**GaInAsN (Pm): reaching a target mean nearest-neighbour distance by varying the biaxial strain in the (001) plane**

The question here is at which biaxial strain in the (001) plane the mean nearest-neighbour distance of GaInAsN (Pm) comes to 2.1961 Å, to within 0.0005 Å. Calculations with MACE-MPA-0 in MACE are used to find it. The settings open to us are limited to -0.5, 0, +0.5 and +1 %, so only these can be considered.

We begin at 0 %, which gives 2.1898 Å.

We know that stretching a crystal usually moves its atoms apart. With the current value too low, this points to +1 % as the next setting, and the run there gives 2.1964 Å. This value is close enough to the target, so the search is finished.